For VW2N3 (R32), I want the biaxial strain in the (0001) plane that puts the mean nearest-neighbour distance at 2.119 Å, within 0.002 Å. The runs use LDA in VASP 6.6.1. Only the settings -2.4, -1.2, 0, +1.2 and +2.4 % can be calculated here.

My first run is at 0 % and yields 2.107 Å.

Because stretching a crystal usually moves its atoms apart and the current value is too low, the next setting to try is +2.4 %. It gives 2.129 Å.

A straight line through the last two runs reaches the target at about +1.3 %. The nearest available setting is +1.2 %, which gives 2.118 Å.

This result is within the tolerance, which ends the search after three runs.